Runs with SevenNet-l3i5+D3(BJ) in SevenNet 0.13.0 determine at which share of Cd replaced by Zn the mean nearest-neighbour distance of MgCdSeS (P3m1) comes to 2.3888 Å, within 0.0070 Å. Calculations are available only at 0, 33.3, 66.7 and 100 %.

Starting at 66.7 %, the result is 2.4197 Å. The value is too high. With a single run the direction is unclear, so a second run is made at 33.3 %. It gives 2.4514 Å. A straight line through the two latest results meets the target near 99 %, so 100 % is run next. It gives 2.3925 Å. The result meets the target of 2.3888 Å within tolerance, so the search stops here, after three runs.